Finding the biaxial strain in the (001) plane at which ZrHf2TiN4 (P2/m) reaches a target strain normal to the plane

We look for the biaxial strain in the (001) plane that brings the strain normal to the plane of ZrHf2TiN4 (P2/m) to 0.77 % (tolerance 0.20 %), calculating with PBEsol in GPAW 26.7.0. The available settings are -2, -1, +1 and +2 %, and no others.

At +1 %, the result is -0.84 %. So far the result is too low. We know that a crystal that is stretched in a plane usually gets thinner across it. That points to -2 %, which gives 1.75 %. The linear estimate from the last two runs is about -0.9 %. The closest available setting is -1 %, and it gives 0.88 %. That matches 0.77 % within the tolerance, so no more runs are needed.

Every calculation mentioned above appears below, in running order.

```
strain (%)  normal strain (%)
1                       -0.84
-2                       1.75
-1                       0.88
```